This memo reports a search among 12 crystals that contain lutetium for one with an elastic constant C11 of 210 GPa, to within 9 GPa. Candidates are calculated one after another with MACE-MPA-0 using MACE 0.3.16.

Below are the candidates with their mean nearest-neighbour distance, obtained in earlier calculations.

| candidate | structure | mean nearest-neighbour distance (Å) |
|---|---|---|
| LuTiSO6 | P312 | 1.82 |
| KLuTe2 | R-3m | 3.17 |
| LuCo2SiGe | I4mm | 2.42 |
| Ba2LuNbO6 | Fm-3m | 2.24 |
| ErLu | WC type | 3.43 |
| Lu2Zr2O7 | Fd-3m | 2.14 |
| Lu4Y2O9 | R3 | 2.22 |
| Lu2ScAlO6 | P4/mmm | 2.03 |
| LaLuSc2O6 | P-3m1 | 2.12 |
| LuY3O6 | R3 | 2.23 |
| LuSc2AlO6 | P-6m2 | 2.02 |
| CeLu2H9 | P-3m1 | 2.15 |

Within crystals that contain lutetium, the mean nearest-neighbour distance and the elastic constant C11 have tended to move in opposite directions: those with a larger mean nearest-neighbour distance mostly have a lower elastic constant C11. This informs the choice. Starting with KLuTe2 gives an elastic constant C11 of 54 GPa. With the result too low, the search moves to LuY3O6, whose mean nearest-neighbour distance is 2.23 Å, a smaller value. It yields 251 GPa. A straight line through the last two results puts the target at a mean nearest-neighbour distance of about 2.43 Å. Of the remaining candidates, LuCo2SiGe comes nearest (2.42 Å), and it gives 213 GPa. Since this crystal fits, the search stops after three runs.